For AlAs (zinc blende), we look for the biaxial strain in the (110) plane that gives a Poisson's ratio of 0.275 within 0.001, using PBEsol calculations in Quantum ESPRESSO. Runs are possible only at -2.4, -1.6, -0.8 and 0 %, and the search therefore stays within this set.

We begin with a run at 0 %. It gives 0.267.

The value from the first run is too low. That run used an extreme setting, so the search moves to the one side left open and tries −1.6 %. The result is 0.281.

A straight line through the last two runs reaches the target at about −0.91 %. The nearest available setting is −0.8 %, and it gives 0.275.

The result meets the target of 0.275 within the tolerance, so the search stops here.